Which biaxial strain in the (11-20) plane gives Mg2GeSnO6 (R3) the wanted band gap

At what biaxial strain in the (11-20) plane does the band gap of Mg2GeSnO6 (R3) come to 1.916 eV within 0.020 eV? I determined this with PBE+D3(BJ) calculations in SIESTA. The available runs cover -2, -1, 0, +1 and +2 % and nothing in between.

My first calculation is at -2 %. It gives 2.315 eV.

My first run used a setting at one end of the available range, and the value came out too high. That left only the settings on one side. I ran -1 % next, and it gave 2.240 eV.

Right direction, but not far enough. At 0 % the result is 2.146 eV.

By a linear estimate from the last two runs, the target lies near +2.4 %. I run the closest available setting, +2 %, and get 1.905 eV.

This lies close enough to the target of 1.916 eV, and I stopped after four runs.